The biaxial strain in the (001) plane that brings the density of SrCa3Zn2N4 (Amm2) to 3.857 g/cm³ ± 0.007 g/cm³ is sought, using SevenNet-0 in SevenNet. The available settings are limited to -0.75, 0, +0.75 and +1.5 %. No other values can be run.

Run 1 is at 0 %: 3.813 g/cm³.
The value is too low. Since stretching a crystal usually lowers its density, the next run uses -0.75 %, which gives 3.859 g/cm³.
The result lies within the tolerance, and no further runs are needed.